Among 10 crystals that contain cobalt, the crystal with a volume per atom of 9.95 Å³, within 0.10 Å³, was searched for by calculating candidates individually with PBEsol in the unnamed plane-wave code. The candidates and their known mean atomic masses are listed in the table below.

\begin{tabular}{lr}
\hline
candidate & mean atomic mass (u) \\
\hline
Co8Si3Ge (Pm) & 52.4 \\
MnCoNiPd (Pmm2) & 69.7 \\
ZrTiCo2Bi2 (P-4m2) & 112.5 \\
NbAl2Co8W (P3m1) & 66.8 \\
LiCo2O3 (C2/c) & 28.8 \\
Li2Co3Ni3C2 (P-4m2) & 39.1 \\
Nb3Co6CuW3 (Cm) & 96.0 \\
Co3Mo (P6\_3/mmc) & 68.2 \\
CoNiPt4 (P4/nmm) & 149.7 \\
Fe2CoNi5 (Pmmm) & 58.0 \\
\hline
\end{tabular}

Among crystals that contain cobalt, earlier results show that a higher mean atomic mass generally goes with a larger volume per atom. This trend guided the choice of candidates.

For the first candidate, Nb3Co6CuW3, the calculation gave 12.90 Å³. To lower the value, a candidate with a lower mean atomic mass was selected. Fe2CoNi5, with 58.0 u, gave 10.60 Å³. A straight line through the last two results places the target at a mean atomic mass of about 47.3 u. Of the remaining candidates, Co8Si3Ge (52.4 u) comes closest, and it gave 10.46 Å³. The result lies above the target. The next candidate, Li2Co3Ni3C2, has a lower mean atomic mass (39.1 u) and gave 10.01 Å³. This crystal thus satisfies the target of 9.95 Å³ and concludes the search.